# Shear strain between [001] and [110] required for a target minimum direct gap in LiBr (rock salt)

This record addresses the following question: at which shear strain between [001] and [110] does the minimum direct gap of LiBr (rock salt) reach 5.896 eV, within 0.009 eV? The answer is determined by calculations with HSE06@PBE in GPAW. The crystal structures were relaxed beforehand with PBE. Results exist for the settings 0, +1.8, +3.6 and +5.4 % only. Intermediate settings were not computed.

Starting at 0 %, the value obtained is 6.017 eV. A value that is too high at the outermost setting leaves only one direction open. This was the outcome of the first run, and the search continued with +3.6 %, which gave 5.896 eV. As the result falls within the tolerance, the search is complete.